**Finding the biaxial strain in the (001) plane that gives W2Mo2Si7Ge (P4mm) a set density**

At which biaxial strain in the (001) plane does the density of W2Mo2Si7Ge (P4mm) come to 8.753 g/cm³, within 0.030 g/cm³? We find out with r2SCAN in VASP 6.6.1. We can run the calculation only at -2.4, -1.2, 0, +1.2 and +2.4 %.

We begin with 0 %. This gives 8.426 g/cm³. Physics points the way here: stretching a crystal usually lowers its density. With the value too low, we pick -1.2 %. The result is 8.592 g/cm³.

We draw a straight line through the last two results. It hits the target near -2.4 %. We run at -2.4 %, the closest setting, and get 8.759 g/cm³. This is close enough. We end the search here.